# Finding the biaxial strain in the (100) plane that gives SiGe7 (Pmm2) a chosen density

Which biaxial strain in the (100) plane gives SiGe7 (Pmm2) a density of 4.94 g/cm³, within 0.02 g/cm³? To find out, we calculate the density with LDA in CP2K 2026.2 at several settings. The choice is restricted to -3, -1.5, 0, +1.5 and +3 %, since these are the only settings at which a run can be made.

The search opens with a run at 0 %, which gives 5.18 g/cm³.
So far the value is too high. Physics gives a clear hint here: stretching a crystal usually lowers its density. Following that hint, we move to +3 % and obtain 4.94 g/cm³.
This meets the tolerance, and no further runs are needed.